### Screening crystals that contain sulfur for a target minimum direct gap

The aim is to find, among 14 crystals that contain sulfur, a crystal whose minimum direct gap is within 0.1 eV of 1.1 eV. Each candidate is calculated in turn with PBE in Elk. Before the calculations, each structure was relaxed with r2SCAN. Known values of mean atomic mass for the candidates are given below.

\begin{tabular}{lr}
\hline
candidate & mean atomic mass (u) \\
\hline
La2SO2 (P-3m1) & 68.38 \\
CdZnS2 (R3m) & 60.48 \\
CdPbSeS (Pmm2) & 107.66 \\
PbS (rock salt) & 119.63 \\
SrS (rock salt) & 59.84 \\
ZnS (zinc blende) & 48.72 \\
ZnS (wurtzite) & 48.72 \\
Zn4Te2SeS (P3m1) & 78.47 \\
CaS (rock salt) & 36.07 \\
ZnCd2HgS4 (P3m1) & 77.38 \\
Mg2TeS (P4/mmm) & 52.07 \\
BaCu2S2 (I4/mmm) & 65.71 \\
CdS (zinc blende) & 72.23 \\
ZnPbSeS (Pmm2) & 95.90 \\
\hline
\end{tabular}

For crystals that contain sulfur, earlier results indicate that the minimum direct gap is mostly smaller where the mean atomic mass is higher. This guides the choice. ZnS (wurtzite) comes first and gives 2.2 eV. Too high. The next candidate has a higher mean atomic mass: ZnCd2HgS4, at 77.38 u, gives 0.7 eV. A straight line through the last two points gives a mean atomic mass of about 69.74 u. We take La2SO2, whose mean atomic mass of 68.38 u is nearest among those left, and obtain 3.2 eV. Being too high, the result calls for a higher mean atomic mass. CdS, with 72.23 u, gives 1.1 eV. It is thus the crystal sought, identified after four runs.